Minimum direct gap across crystals that contain silicon: search for a target value

Which of 12 crystals that contain silicon has a minimum direct gap of 2.1 eV, within 0.2 eV? We calculate the minimum direct gap for one candidate at a time with LDA in CP2K. The crystal structures come from a prior relaxation with PBEsol. The table below lists the known mean atomic mass for every candidate.

| candidate | mean atomic mass (u) |
|---|---|
| ZrSiC2 (P3m1) | 35.83 |
| Na2Zn2SiSe (P4mm) | 47.30 |
| Si5GeN8 (I-4) | 23.22 |
| Cd4SiGeO8 (P3m1) | 48.45 |
| Y3Si6N11 (P4bm) | 29.47 |
| ZnSiN2 (Pna2_1) | 30.37 |
| NaYSi2O6 (P4/mmm) | 26.41 |
| ZrSi2O6 (C222) | 27.04 |
| Ga2SiGeO7 (Cm) | 32.01 |
| Ge2SiN4 (Imma) | 32.77 |
| Si2GeN4 (P1) | 26.40 |
| Si5Ge7 (Cm) | 54.07 |

The choice follows a trend in earlier results for crystals that contain silicon: where the mean atomic mass is higher, the minimum direct gap is mostly smaller. The first candidate is ZnSiN2, with a minimum direct gap of 3.9 eV. Since the value is too high, the next choice is ZrSiC2, with a higher mean atomic mass of 35.83 u. The calculation returns 0.7 eV. A straight line through the last two results puts the target at a mean atomic mass of about 33.44 u. Of the remaining candidates, Ge2SiN4 comes nearest (32.77 u) and gives 2.2 eV. This crystal is the one the search looks for, so the search ends here.